## Picking one of the crystals of three elements by its effective hole mass

Task: which of 10 crystals of three elements has an effective hole mass of 1.3 mₑ, within 0.1 mₑ? We calculate the effective hole mass with optB86b-vdW in VASP, one candidate at a time. The structures used here come from an earlier relaxation with r2SCAN, which is another method. Here is the minimum direct gap for each candidate, taken from earlier calculations.

```
candidate,structure,minimum direct gap (eV)
SiGe3O8,P2/m,2.4
IrSnSe,P2_1/c,0.8
HfSi7C8,Pm,1.8
HfSiO4,R-3m,1.7
ZrHfO4,R-3m,3.6
LaScO3,P3m1,3.7
ScAl3O6,Cm,4.3
TiSi3O8,P2/m,1.2
AlIn3N4,Pm,0.4
Na2TaO3,C2/m,0.9
```

Which candidate comes next? For crystals of three elements, earlier results help. A larger minimum direct gap there mostly means a larger effective hole mass. The search begins with HfSiO4, which gives 1.0 mₑ. The result is too low. Next comes a crystal with a larger minimum direct gap. We take SiGe3O8 (2.4 eV) and get 1.3 mₑ. This value is close enough to 1.3 mₑ. We have found our crystal.